At which strain along [001] under uniaxial stress does the transverse strain of ZnCd2Te3 (Cm) reach -0.18 %, within 0.03 %? This section answers the question with PBE calculations in VASP. Calculations are available only at -1, -0.5, +0.5 and +1 %.

The initial run is made at -1 % and gives 0.32 %.

So far the value is too high. It is known that a crystal that is stretched in one direction usually shrinks across it. The next run accordingly used -0.5 % and obtained 0.16 %.

A straight line through the previous two results crosses the target at about +0.56 %. Taking the nearest available setting, +0.5 %, yields -0.16 %.

The result is close enough to -0.18 % to lie within the tolerance, so the search stops here.